## Exercise: choosing from scandium-doped crystals that contain nitrogen by change in volume per atom

The target was a change in volume per atom of 1.335 %, with a tolerance of 0.100 %, and the candidates were 9 scandium-doped crystals that contain nitrogen. Each run used r2SCAN in VASP and covered a single candidate.

The table below lists the distance to the site's neighbours of each candidate, taken from earlier calculations.

| candidate | crystal structure | defect | mean distance to neighbours (Å) |
|---|---|---|---|
| ZrHfN2 | P-6m2 | Sc-doped, cell of 36 atoms | 2.29 |
| GaN | wurtzite | Sc-doped, cell of 36 atoms | 2.07 |
| ZrNb2CN2 | Immm | Sc-doped, cell of 30 atoms | 2.25 |
| AlN | zinc blende | Sc-doped, cell of 54 atoms | 2.04 |
| Sr2ZnN2 | I4/mmm | Sc-doped, cell of 25 atoms | 2.38 |
| Al2GaN3 | Pmmm | Sc-doped, cell of 48 atoms | 2.16 |
| Al5Ga3N8 | Pm | Sc-doped, cell of 32 atoms | 2.07 |
| Al2GaIn3N6 | P3m1 | Sc-doped, cell of 36 atoms | 2.07 |
| Al2Ga3InN6 | Pm | Sc-doped, cell of 24 atoms | 2.07 |

The choice was guided by earlier results for scandium-doped crystals that contain nitrogen: among them, a larger distance to the site's neighbours mostly came with a smaller change in volume per atom.

A first run was made for Sc-doped Al2GaIn3N6, giving -0.555 %. The last value fell short of the target, so Sc-doped AlN, with its smaller distance to the site's neighbours of 2.04 Å, was calculated next, giving 1.371 %. The result was within the tolerance of the target, which identified this crystal as the one sought.